## Which of the gold-doped crystals has the required maximum gap near the Fermi level?

Which of 12 gold-doped crystals has a maximum gap near the Fermi level of 0.90 eV, to within 0.10 eV? The maximum gap near the Fermi level is calculated with HSE06 in the unnamed plane-wave code, one candidate at a time. The following table lists the distance to the site's neighbours of the candidates, as found in earlier calculations.

| candidate | crystal structure | defect | mean distance to neighbours (Å) |
|---|---|---|---|
| Nb2O5 | C2/c | Au-doped, cell of 42 atoms | 1.98 |
| BiFeO3 | R3c | Au-doped, cell of 40 atoms | 2.16 |
| PbTiO3 | P4mm | Au-doped, cell of 40 atoms | 2.05 |
| Cu2AgPS4 | Pmn2_1 | Au-doped, cell of 32 atoms | 2.65 |
| MgHgS2 | Cm | Au-doped, cell of 32 atoms | 2.53 |
| Hf3N4 | I-43d | Au-doped, cell of 28 atoms | 2.41 |
| In2O3 | R-3c | Au-doped, cell of 30 atoms | 2.21 |
| LiTaO3 | R3c | Au-doped, cell of 70 atoms | 1.98 |
| InGaZnO4 | R3m | Au-doped, cell of 28 atoms | 2.21 |
| ZnCdSi2P4 | I-4 | Au-doped, cell of 40 atoms | 2.43 |
| Si2N2O | Cmc2_1 | Au-doped, cell of 40 atoms | 2.03 |
| Si3N4 | P6_3/m | Au-doped, cell of 42 atoms | 2.03 |

Earlier results for gold-doped crystals show that those with a larger distance to the site's neighbours mostly have a smaller maximum gap near the Fermi level. We use this to guide the choice.

The search opens with Au-doped Si3N4, which gives 3.08 eV. The result is above the target. The next candidate should have a larger distance to the site's neighbours, and Au-doped MgHgS2, at 2.53 Å, gives 0.89 eV. This is the crystal that meets the target of 0.90 eV, and we stop after two runs.